Screening crystals that contain gold for a target minimum direct gap

Calculations with LDA in GPAW 26.7.0, one candidate at a time, look for a minimum direct gap of 1.3 eV within 0.1 eV among 10 crystals that contain gold. Before these calculations, all structures were relaxed with PBEsol. Each candidate with its mean atomic mass, known beforehand:

| candidate | structure | mean atomic mass (u) |
|---|---|---|
| KAuO2 | Cmcm | 67.02 |
| AuPTe2O8 | P2 | 50.93 |
| InAuS3 | C2/c | 81.59 |
| AuBiP2O7 | C2 | 52.72 |
| AuAsTe2 | P3m1 | 131.77 |
| Au8SO3 | P-42m | 137.98 |
| LiAuF6 | R-3 | 39.74 |
| NbAu3Se4 | P-43m | 124.96 |
| Au5PS4Cl2 | Cm | 101.25 |
| AlAuTeS | I2_12_12_1 | 95.90 |

Among crystals that contain gold, those with a higher mean atomic mass have mostly had a smaller minimum direct gap in earlier results, which guides the search. First candidate: LiAuF6, 2.1 eV. The result is too high, which points to a higher mean atomic mass. The next candidate is therefore KAuO2, with a mean atomic mass of 67.02 u, and it gives 1.8 eV. Linear estimate for mean atomic mass: about 112.49 u. Next Au5PS4Cl2, the nearest remaining at 101.25 u: 1.3 eV. This crystal is the one looked for, and the search ends here.